Among 15 crystals of four elements, which one has a band gap of 2.1 eV, within 0.2 eV? PBE calculations in GPAW are run for one candidate at a time. Geometries were not relaxed here. They were taken from a relaxation with PBEsol. The mean atomic mass is known for all candidates and is given here.

```
candidate           mean atomic mass (u)
ZrHfSi2O8 (I-4)                     37.8
Tl3AsSe2S (Cm)                     125.4
La2GaRuO6 (P4/mmm)                  54.5
YTaSi2O8 (I-4m2)                    37.8
AlAgSeS (Cc)                        61.5
CdGe2SnN4 (Cm)                      54.1
AuPtGe7Sn (P1)                     101.9
Ba2ZrSnO6 (Fm-3m)                   58.1
HfWH2O6 (R-3)                       46.0
Zr2CuAuSi4 (P-4m2)                  69.4
Ga2In4As3P3 (Cm)                    76.4
Ba2SeSO6 (Pm)                       48.2
ZrTi2NbGe4 (Pmmm)                   71.3
KSn2BiO6 (Amm2)                     58.1
Cs2IBrO6 (Cm)                       56.9
```

For crystals of four elements, earlier results indicate that the band gap is mostly smaller where the mean atomic mass is higher. The search uses this to decide which candidate to try.

Run 1 is ZrHfSi2O8. Its band gap comes out as 4.4 eV. That is too high. So the next candidate has a higher mean atomic mass: Zr2CuAuSi4, with 69.4 u. It gives 0.0 eV. A straight line through the last two results puts the target at a mean atomic mass of about 54.3 u. Of the candidates left, CdGe2SnN4 comes nearest, with 54.1 u. It gives 0.2 eV. Below the target. A lower mean atomic mass is needed, so HfWH2O6 comes next, with 46.0 u. Its result is 2.1 eV. This is the one that was looked for, with the target of 2.1 eV met.